# Matching a required maximum zone-centre phonon frequency without LO shift among crystals of space group R3m

Which of 12 crystals of space group R3m reaches a maximum zone-centre phonon frequency without LO shift of 491.40 cm⁻¹, within 10.00 cm⁻¹? Candidates are calculated one after another with MACE-MPA-0 in MACE 0.3.16. Earlier calculations provide the following bulk moduli for the candidates.

| candidate | bulk modulus (GPa) |
|---|---|
| HfVCN | 244.9 |
| Ni2CuRu | 205.6 |
| SrZrAg2Sn2 | 64.2 |
| AlIn4As3P2 | 62.9 |
| Li2Ag | 30.2 |
| YSc3AlN5 | 191.6 |
| Zn3CdSe2S2 | 56.5 |
| LiAgO | 63.0 |
| HfVWC2 | 260.1 |
| Ge9Pb | 62.9 |
| InB4Sb5 | 83.8 |
| MgZn2Cu2O5 | 122.1 |

Earlier results for crystals of space group R3m mostly pair a higher bulk modulus with a higher maximum zone-centre phonon frequency without LO shift. The next candidate is chosen on that basis.

First run: Li2Ag, giving 323.31 cm⁻¹. MgZn2Cu2O5 follows, chosen for its higher bulk modulus of 122.1 GPa. Result: 529.88 cm⁻¹. The last two results, joined by a straight line, point to a bulk modulus of about 105.0 GPa. Next is InB4Sb5 (83.8 GPa): 492.15 cm⁻¹. With this result inside the tolerance, this crystal is the answer. The search ends.